Among 13 crystals that contain cadmium, we want the one whose formation energy lies within 0.0600 eV/atom of -2.1383 eV/atom. We calculate the formation energy for one candidate at a time with r2SCAN, using the unnamed plane-wave code. The volumes per atom of the candidates, known from earlier calculations, are as follows:

| candidate | volume per atom (Å³) |
|---|---|
| MgCd2WO6 (I4/m) | 11.5 |
| CdCuO2 (P3m1) | 13.6 |
| MgZnCd4Te6 (Cm) | 33.8 |
| ZnCdO2 (R-3m) | 11.3 |
| Zn3CdSe4 (Pmm2) | 24.1 |
| Cd2P2O7 (C2/m) | 12.5 |
| MgCdTe2 (P3m1) | 34.5 |
| Zn3CdO4 (Pm-3m) | 10.7 |
| AlGa2Cd3Sb3Te3 (Cm) | 31.9 |
| MgCd2SeS2 (Imm2) | 25.6 |
| Zn4CdTe4Se (Imm2) | 28.6 |
| BeCd5Te4Se2 (P3m1) | 31.0 |
| CdAg2SiSe4 (I-42m) | 25.7 |

In earlier results for crystals that contain cadmium, candidates with a larger volume per atom mostly showed a higher formation energy. That trend guides the selection here.

Starting with MgCdTe2, we obtain -0.8109 eV/atom.

That is above the target, so the next candidate should have a smaller volume per atom: Cd2P2O7, whose volume per atom is 12.5 Å³. It gives -2.1240 eV/atom.

This crystal meets the target of -2.1383 eV/atom within the tolerance, so it is the one we were looking for, found after two runs.